## A target minimum direct gap among crystals that contain gallium

The task is to find which of 14 crystals that contain gallium has a minimum direct gap of 2.000 eV, give or take 0.100 eV. Each candidate is calculated in turn with HSE06, using VASP 6.6.1. Before these calculations, each structure was relaxed with another method, PBE. The mean atomic mass of every candidate is already known and is listed in the table below.

| candidate | structure | mean atomic mass (u) |
|---|---|---|
| Al3GaAsP3 | Pmm2 | 39.8 |
| ScGa3B4O12 | R32 | 24.5 |
| YGa2N3 | P3m1 | 45.1 |
| Ga3SbAsP | P3m1 | 72.8 |
| Ga4In4As3P5 | Cm | 69.9 |
| ScAlGaN3 | Imm2 | 30.6 |
| Sc2AlGaN4 | P4/mmm | 30.3 |
| GaIn4AsP4 | Imm2 | 72.8 |
| Ga3SbAsP | Cm | 72.8 |
| YScGaN3 | P3m1 | 40.9 |
| Sc2AlGaN4 | Pmm2 | 30.3 |
| GaP | R-3m | 50.3 |
| Ga4As3P | P3m1 | 66.8 |
| ScAlGa2N4 | Pm | 33.4 |

Earlier results for crystals that contain gallium show that those with a higher mean atomic mass mostly have a smaller minimum direct gap. This trend guides the choice among the candidates.

The calculation for ScAlGa2N4, the first candidate, gives 3.810 eV. The result is above the target. Turning to a crystal with a higher mean atomic mass, we pick GaP (50.3 u) and get 1.934 eV. This is close enough to the target of 2.000 eV, so this crystal is the one the search was looking for, found after two runs.